Protocol: setting the minimum direct gap of BN (P6_3/mmc) through the biaxial strain in the (0001) plane

Target: a minimum direct gap of 3.07 eV for BN (P6_3/mmc), within 0.02 eV, reached by adjusting the biaxial strain in the (0001) plane. Method: vdW-DF-cx, in SIESTA. Within this protocol, a run can be made at each of -2.4, -1.2, 0, +1.2 and +2.4 %, and at no setting outside this list.

A first calculation at 0 % returns 3.17 eV. Since the result is too high and the direction of change is not yet known, a second setting, -1.2 %, is tested. It gives 3.27 eV.

From the last two results a linear estimate of +1.2 % follows. The nearest available setting to this is +1.2 %, which gives 3.06 eV. That is within the tolerance, and no further run is needed.

To close the protocol, the runs are listed below in the same order in which they were made.

```
strain (%)	minimum direct gap (eV)
0	3.17
-1.2	3.27
1.2	3.06
```